At which biaxial strain in the (001) plane does the minimum direct gap of CaLi2GeO4 (I-42m) reach 5.02 eV, within 0.01 eV? We answer this with r2SCAN+rVV10 calculations in VASP. Runs can be carried out at -1.5, -1, -0.5 and 0 % but not in between or beyond these settings.

The search begins at −1.5 %, with a result of 5.12 eV. Next came −0.5 %, which gave 5.06 eV. It was chosen because the first run, made at the outermost setting, had produced a value that was too high, leaving only the settings on one side. From a linear estimate based on the last two runs, the target lies at about +0.17 %. Running at 0 %, the nearest available setting, yields 5.03 eV. That is within the tolerance, so the search stops here.